Substitution energy across point defects in crystals that contain molybdenum: finding a crystal with a set value

The task is to find, among 16 point defects in crystals that contain molybdenum, a crystal whose substitution energy is 4.24 eV within 0.20 eV. Each candidate is computed in turn with rVV10 in the unnamed code.

Before starting, we collect the change in volume per atom of each candidate from earlier calculations in a table.

```
candidate     crystal structure                      defect  change in volume (%)
W2Mo2Te5Se2S                 Cm   P-doped, cell of 24 atoms                -1.376
VMoTe3S                    P3m1  As-doped, cell of 24 atoms                -1.407
MoS2                   P6_3/mmc  Pt-doped, cell of 24 atoms                 2.023
WMo3Te6Se2                 P3m1  Bi-doped, cell of 36 atoms                 3.280
NbMoTe2Se2                P-6m2  Ta-doped, cell of 24 atoms                 0.265
TiMo3S8                   P-6m2   W-doped, cell of 48 atoms                 0.039
NbMoTe4                   P-6m2   W-doped, cell of 24 atoms                 0.064
Mo4Te5S3                     Cm  Cl-doped, cell of 24 atoms                 0.505
WMoTe4                    P-6m2  As-doped, cell of 24 atoms                -1.787
MoSe2                  P6_3/mmc  Pd-doped, cell of 24 atoms                 1.104
WMo3Te4S4                  P3m1  Cl-doped, cell of 48 atoms                 0.505
WMo3S8                    P-6m2  Br-doped, cell of 36 atoms                 0.576
WMoTe3S                    P3m1  Sc-doped, cell of 24 atoms                 1.238
WMoTe2S2                     Cm  Sb-doped, cell of 36 atoms                 2.642
WMoSn2S8                   Pmm2  Ga-doped, cell of 24 atoms                -0.486
WMo3Te4Se4                 P3m1   S-doped, cell of 36 atoms                -1.188
```

For point defects in crystals that contain molybdenum, a larger change in volume per atom mostly goes with a higher substitution energy, as earlier results show. We use this to choose.

Starting with Pd-doped MoSe2, the calculation gives a substitution energy of 3.12 eV.

As the value falls short of the target, the next candidate should have a larger change in volume per atom. This is Pt-doped MoS2, at 2.023 %, which gives 4.27 eV.

This is the crystal we were looking for, so the search ends.